**Finding the thickness of a hydrogen-capped film with (11-20) faces at which SiGe3 (R3m) reaches a target ionisation energy**

Goal: find the thickness of a hydrogen-capped film with (11-20) faces that gives SiGe3 (R3m) an ionisation energy of 4.779 eV, to within 0.010 eV. Method: r2SCAN in the unnamed plane-wave code. Geometry: relaxed with LDA before the calculations shown here. Runs are possible only at 5.9, 7.9, 9.8 and 11.8 Å.

The search begins at 11.8 Å, where the value is 4.509 eV. As the first run was made at an end of the range and fell short, there is just one direction left to explore. Trying 7.9 Å gives 4.627 eV. Not far enough yet. The next run goes on to 5.9 Å. It gives 4.775 eV. That is close enough to 4.779 eV. We stop here.

All runs so far are collected in the table below, in order.

```
thickness (Å)  ionisation energy (eV)
11.8                            4.509
7.9                             4.627
5.9                             4.775
```